### SnSiO4 (Cmmm): adjusting biaxial strain in the (010) plane to reach a chosen mean nearest-neighbour distance

Goal: find the biaxial strain in the (010) plane at which the mean nearest-neighbour distance of SnSiO4 (Cmmm) reaches 1.8434 Å, within 0.0020 Å. We run PBEsol calculations in VASP 6.6.1. The setup allows runs at -1, -0.5, 0, +0.5 and +1 % and at no other settings.

We begin with +0.5 %, which yields 1.8471 Å. We know that stretching a crystal usually moves its atoms apart. With the value too high, the next setting is −0.5 %, and it returns 1.8314 Å.

Since the results at −0.5 % and +0.5 % bracket the target, we try 0 %, which lies in between, and get 1.8393 Å. The search ends here without a setting that fits. Results for 0 % and +0.5 % lie on either side of 1.8434 Å, and neither is close enough. Of the two, +0.5 % is closest, giving 1.8471 Å. Interpolating linearly between them gives about +0.26 %.